Among 10 crystals of space group P-3m1, I looked for one with a Debye temperature of 251.94 K, within 10.00 K. I calculated the Debye temperature with SevenNet-l3i5 in SevenNet 0.13.0, one candidate at a time.

For all candidates the mean atomic mass was known beforehand, as listed here.

```
candidate   mean atomic mass (u)
AlGaCu2O4                  35.97
Zr3HfTi2N6                 52.66
MnNi9Pt2                   81.11
Al2Pt9Ge                  156.86
CaAl2C2                    23.61
LaYFe2O6                   43.55
Ba2CaTa3O9                 66.77
Na3TaSb2O9                 42.50
Al2Ni9Ge                   54.57
Hf2TiC2N                   73.81
```

The choice of candidates follows earlier results for crystals of space group P-3m1: there, those whose mean atomic mass is higher mostly have a Debye temperature that is lower.

The search began with Hf2TiC2N, which gave a Debye temperature of 547.59 K. The value lies above the target, so I went on to Al2Pt9Ge, whose mean atomic mass is higher (156.86 u). It gave 257.87 K. With this result within the tolerance, the search is over after two runs, and this is the crystal I was after.